Which uniaxial strain along z gives SnTe (rock salt) the volume per atom we want?

At which uniaxial strain along z does the volume per atom of SnTe (rock salt) reach 33.28 Å³, to within 0.05 Å³? Calculations with r2SCAN in the unnamed plane-wave code can answer that. Runs are possible at 0, +0.5, +1, +1.5, +2, +2.5 and +3 %, and at no other settings.

The search opens at 0 %, with a result of 32.30 Å³. It is well established that stretching a crystal usually gives it more volume. Given that the current value is too low, +1.5 % is the natural next choice, and it yields 32.79 Å³. Drawing a straight line through the last two results points to roughly +3.00 %. The closest setting on offer, +3 %, yields 33.27 Å³. That is within the tolerance, so the search ends after three runs.